Sought: one of 12 crystals that contain germanium with a band gap of 0.6 eV, within 0.1 eV. Candidates are calculated one at a time with r2SCANh in the unnamed code. Structures were relaxed beforehand with r2SCAN.

The candidates and their known mean atomic mass are as follows.

```
candidate   structure  mean atomic mass (u)
Ge8Te4SeS3       R-3m                 79.16
Zr2SiGeO8        Cmmm                 34.26
Sc2GeTe         I-42d                 72.54
In2GeTe         I-42d                107.47
Zn3Si2GeP6         C2                 42.57
Si6GeSn            Cm                 44.98
Zr3Ge3N8         R-3m                 43.12
Mg3Si2GeP6         C2                 32.30
Zr2SiGeO8       I-4m2                 34.26
Zr2SiGeO8        Cmm2                 34.26
Lu2GeTe         I-42d                137.54
Ge3Sn3N8         R-3m                 49.01
```

Among crystals that contain germanium, those with a higher mean atomic mass have mostly had a smaller band gap in earlier results, and the search uses this.

First candidate: Zn3Si2GeP6. Its band gap comes out as 1.4 eV. This is too high, so the next candidate has a higher mean atomic mass: Ge3Sn3N8, with 49.01 u. It gives 2.0 eV. Against the rule of thumb, Ge3Sn3N8 moved the result away from the target. The mean atomic mass does not decide alone. As the value exceeds the target, a crystal with a higher mean atomic mass is chosen next. This is Ge8Te4SeS3, at 79.16 u, and the result is 0.6 eV. This is within the tolerance, and the search stops at this crystal after three runs.